Finding a crystal with a specified density among crystals of space group I4/mmm

The search is for a crystal among 9 crystals of space group I4/mmm whose density is 4.80 g/cm³ within 0.50 g/cm³. Calculations with PBE in VASP 6.6.1 are done for one candidate at a time.

The known values of mean atomic mass for all candidates are given in the following table.

| candidate | mean atomic mass (u) |
|---|---|
| Al3B2N5 | 17 |
| WMo3 | 118 |
| TiH2 | 17 |
| Ge5S | 66 |
| La2Hf3O3 | 108 |
| GaW2 | 146 |
| AlSe3 | 66 |
| NbW2 | 154 |
| TlH2 | 69 |

For crystals of space group I4/mmm, earlier results show that a higher mean atomic mass mostly goes with a higher density. This was used to guide the choice.

Starting with TiH2, a value of 3.84 g/cm³ is found. The value is too low. A candidate with a higher mean atomic mass, Ge5S at 66 u, was calculated next and yields 5.07 g/cm³. This crystal meets the tolerance and is the one that was looked for.